Among 9 crystals that contain oxygen, one with a density of 6.8 g/cm³, within 0.1 g/cm³, is sought. The density is calculated for one candidate at a time at the PBEsol level with VASP 6.6.1. Known values of the mean atomic mass are given for all candidates in the following table.

| candidate | structure | mean atomic mass (u) |
|---|---|---|
| BaIn2SnO6 | P4/mmm | 58.17 |
| SrNbO3 | R-3c | 45.70 |
| SrEuTi2O6 | P4/mmm | 43.13 |
| GaIn2BiO6 | R3 | 60.43 |
| Sr2ScBiO6 | R-3 | 52.52 |
| Nb3VO8 | Cmmm | 38.14 |
| InPO4 | I4_1/amd | 34.96 |
| AlGaAg2O4 | Pc | 47.06 |
| BaSr2O3 | P-3m1 | 60.09 |

The choice of candidates is guided by earlier results for crystals that contain oxygen, in which those with a higher mean atomic mass mostly show a higher density.

For Nb3VO8, chosen as the starting candidate, the density is found to be 5.6 g/cm³.

As the result is too low, AlGaAg2O4 is calculated next, its mean atomic mass of 47.06 u being higher. It yields 6.0 g/cm³.

The result lies below the target, and the next candidate is therefore BaIn2SnO6, whose mean atomic mass is higher at 58.17 u. A value of 6.8 g/cm³ is obtained.

This result is within the tolerance, so this crystal was identified as the one sought.